**Finding the biaxial strain in the (0001) plane that gives CdCl2 (R-3m) a wanted mean nearest-neighbour distance**

Using PET-OMat-S+D3(BJ) in UPET, the mean nearest-neighbour distance of CdCl2 (R-3m) is calculated at several values of the biaxial strain in the (0001) plane until it comes to 2.681 Å, within 0.002 Å. The calculations are limited to 0, +1.5, +3 and +4.5 %, and no other settings are possible.

Run 1 is at +4.5 %. It gives 2.693 Å.

Current value: too high. Because stretching a crystal usually moves its atoms apart, the search moves toward +1.5 %. Result: 2.668 Å.

Drawing a straight line through the last two points puts the target near +3.1 %. We run at +3 %, the closest setting, and get 2.680 Å.

With this, the target 2.681 Å is met within the tolerance. The search is complete.